### Screening point defects in crystals that contain molybdenum for a target change in volume per atom

Which of 12 point defects in crystals that contain molybdenum has a change in volume per atom of -1.206 %, within 0.100 %? I calculate the change in volume per atom candidate by candidate with PBE+D3(BJ) in VASP.

Before starting, I collect the known distance to the site's neighbours of each candidate from earlier calculations in a table.

```
candidate,crystal structure,defect,mean distance to neighbours (Å)
W3MoSe2S6,Pm,"P-doped, cell of 24 atoms",2.423
MoSeS,Cm,"P-doped, cell of 24 atoms",2.413
NbMoS4,P-6m2,"N-doped, cell of 24 atoms",2.011
WMo3Se5S3,P3m1,"Sb-doped, cell of 36 atoms",2.726
W3MoTe4Se4,Cm,12.5% Sb,2.773
NbW2MoSe8,P3m1,"I-doped, cell of 36 atoms",2.781
NbMo3S8,Pmm2,"Sb-doped, cell of 24 atoms",2.832
TiMoSeS3,P3m1,"Bi-doped, cell of 24 atoms",2.741
WMoTe2S2,P3m1,"Sb-doped, cell of 24 atoms",2.778
W3MoSe3S5,Cm,20% P,2.428
MoSnS4,Pmmn,"As-doped, cell of 24 atoms",2.574
Mo4SeS7,Pm,14.3% As,2.536
```

For point defects in crystals that contain molybdenum, earlier results show the distance to the site's neighbours and the change in volume per atom mostly rising together: a larger distance to the site's neighbours, a larger change in volume per atom. I choose the candidates with this in mind.

I begin with Sb-doped NbMo3S8 and obtain a change in volume per atom of 2.477 %. Since the result exceeds the target, I choose P-doped MoSeS, with a smaller distance to the site's neighbours of 2.413 Å. It yields -1.140 %. This crystal is the one I was looking for, so the search ends here.